Selecting one of the crystals that contain silicon by its minimum direct gap

Among 12 crystals that contain silicon, we seek one whose minimum direct gap is 1.41 eV, to within 0.10 eV. Each candidate is calculated in turn with vdW-DF2, using SIESTA 5.4.2. The structures on which these results rest had been relaxed with PBEsol beforehand. For all candidates, the mean atomic mass is known in advance. The values are as follows.

```
candidate  structure  mean atomic mass (u)
Hf3Si3N8         P-6                 52.27
Si2SnO6         C222                 30.10
SiC             P3m1                 20.05
Si7Ge             Cm                 33.65
TiSiO4        I4_1md                 23.32
Si2CO6          C222                 18.24
SiGeO4        I4_1md                 27.45
Si5GeN8           Pm                 23.22
SiGe2SnO8       C2/m                 35.00
Hf2Si3C5         R3m                 50.13
TiSi2O6         C222                 22.23
ZrHf2SiO8       Pmm2                 50.36
```

Among crystals that contain silicon, a higher mean atomic mass has mostly gone together with a smaller minimum direct gap in earlier results. We use this tendency to choose among the candidates. For SiGe2SnO8, the first candidate, the minimum direct gap is found to be 1.67 eV. As the result is too high, we proceed to Hf2Si3C5, whose mean atomic mass of 50.13 u is higher. The calculation gives 1.44 eV. This crystal is therefore the one sought, and the search ends here.